**A search through films that contain sulfur for a wanted ionisation energy**

Which of 12 films that contain sulfur has an ionisation energy of 5.53 eV, within 0.05 eV? To answer this, the ionisation energy was calculated one candidate at a time using PBEsol in VASP 6.6.1.

Earlier calculations provide the mean nearest-neighbour distance of all the candidates, and these values are collected in the following table.

| candidate | crystal structure | film | mean nearest-neighbour distance (Å) |
|---|---|---|---|
| MgZn3CdS5(11-20) | R3m | 5.8 Å | 2.30 |
| Zn5TeSe2S2(100) | Imm2 | 4.0 Å | 2.32 |
| BaS(11-20) | NiAs type | 6.6 Å | 3.02 |
| MgCd4Se4S(100) | Imm2 | 4.3 Å | 2.51 |
| Na4Ag2S3(111) | – | 11 Å, Ag at the surface | 2.75 |
| ZnAlPS(11-20) | R3m | 5.7 Å | 2.29 |
| MgZnSeS(11-20) | P3m1 | 6.0 Å | 2.35 |
| Zn2CdSeS2(11-20) | P3m1 | 3.9 Å | 2.31 |
| NaGdSeS(11-20) | R3m | 4.1 Å | 2.64 |
| ZnS(110) | zinc blende | 13.3 Å | 2.29 |
| Ge2TeS(11-20) | R3m | 8.0 Å | 2.53 |
| HgS(110) | zinc blende | 6.2 Å | 2.49 |

The choice of candidates was guided by earlier results for films that contain sulfur, which show that those with a larger mean nearest-neighbour distance mostly have a lower ionisation energy.

The first candidate is Zn2CdSeS2(11-20), whose ionisation energy comes out as 5.99 eV.

The value is above the target, so the search moves to a candidate with a larger mean nearest-neighbour distance. This is HgS(110), whose mean nearest-neighbour distance is 2.49 Å, and it gives 5.53 eV.

HgS(110) meets the target with 5.53 eV, so the search ends after two runs.